Using TPSS in VASP, the minimum direct gap of 14 crystals of two elements is calculated one at a time until one comes to 2.70 eV, within 0.20 eV.

Here is the formation energy of each candidate, as known from earlier calculations:

| candidate | structure | formation energy (eV/atom) |
|---|---|---|
| SnO2 | Fd-3m | −1.23 |
| RuSi | P2_13 | −0.68 |
| SrO | P6_3/mmc | −2.72 |
| CdSe | wurtzite | −0.60 |
| AlN | wurtzite | −1.49 |
| MgSe | P6_3mc | −1.34 |
| HfO2 | Pca2_1 | −3.60 |
| SiGe3 | R3m | 0.02 |
| BeO | wurtzite | −2.82 |
| SnO2 | Pbca | −1.67 |
| MgO | P6_3mc | −2.68 |
| WO3 | ReO3 type | −2.05 |
| MgS | P6_3mc | −1.50 |
| AlSb | wurtzite | −0.13 |

In earlier results for crystals of two elements, the ones with a higher formation energy were mostly the ones whose minimum direct gap was smaller, and that guided the order of the search.

First came AlN. Its minimum direct gap came out at 4.15 eV. That is too high, so the next candidate has a higher formation energy: RuSi, with −0.68 eV/atom. It gave 0.34 eV. The linear estimate from the last two results is a formation energy of about −1.18 eV/atom. The remaining candidate nearest to that is SnO2 (Fd-3m), at −1.23 eV/atom, and it gave 1.52 eV. The value is too low, so the next choice was MgSe, whose formation energy is lower at −1.34 eV/atom. It came out at 2.83 eV. Since that is close enough to 2.70 eV, this crystal is the one the search was meant to find, and the search ends after four runs.